The question is which of 9 films with (100) faces reaches a minimum direct gap of 5.7 eV, with a tolerance of 0.1 eV. Candidates are calculated individually with PBEsol in Quantum ESPRESSO.

The table lists the mean nearest-neighbour distance of each candidate, taken from earlier calculations.

```
candidate         crystal structure    film  mean nearest-neighbour distance (Å)
CsRbO2(100)                    Imm2  10.5 Å                               2.1450
SiO2(100)                  P4_12_12   7.6 Å                               1.6232
Sr2HfTiO6(100)                 I4/m   8.4 Å                               2.0378
YVO4(100)                  I4_1/amd   7.1 Å                               1.7885
Ga3AsP2(100)                  I-4m2   5.8 Å                               2.3633
TiO2(100)                  P4_2/mnm  11.5 Å                               1.8711
Sr2CN2Cl2(100)                 C2/m   9.5 Å                               2.0301
ZrTiO4(100)                    C2/m  18.2 Å                               1.9082
Sc2GeTe2Se2(100)               Imm2  11.2 Å                               2.6220
```

The candidates are films with (100) faces. For such films with (100) faces, earlier results link a larger mean nearest-neighbour distance with a smaller minimum direct gap in most cases. The choice relies on this link. The first candidate is ZrTiO4(100), with a minimum direct gap of 3.1 eV. Below target. Next is SiO2(100), chosen for its smaller mean nearest-neighbour distance (1.6232 Å), with the result 5.6 eV. With this result the target of 5.7 eV is met, and the search stops after two runs.